Finding the pressure that gives Al6CuRu2 (C2/m) a wanted density

The task in this entry is to find the pressure at which the density of Al6CuRu2 (C2/m) comes to 5.665 g/cm³, with a tolerance of 0.020 g/cm³. I use PBE in VASP. I can only run calculations at the following settings: 0, 2.5, 5 and 10 GPa.

Beginning with 0 GPa, I get 5.572 g/cm³. With the value too low at this point, I use the fact that pressure raises the density. Accordingly I run 2.5 GPa next, which gives 5.668 g/cm³. This is within the tolerance, so I stop here.